On the strain along [001] under uniaxial stress at which BaTe (rock salt) attains a prescribed volume per atom

To find the strain along [001] under uniaxial stress that brings the volume per atom of BaTe (rock salt) to 43.918 Å³ within 0.040 Å³, a series of PET-MAD-S 1.6 calculations was run in UPET. Calculations are, however, available only at -0.75, 0, +0.75 and +1.5 %, so the answer must be drawn from these settings alone.

The calculation at 0 % returns 43.683 Å³. +0.75 % is the setting taken next. The reasoning is straightforward: the value is at present too low, and stretching a crystal usually gives it more volume. At +0.75 % the calculation gives 43.943 Å³. This agrees with the target of 43.918 Å³ to within the tolerance, and the search ends after two runs.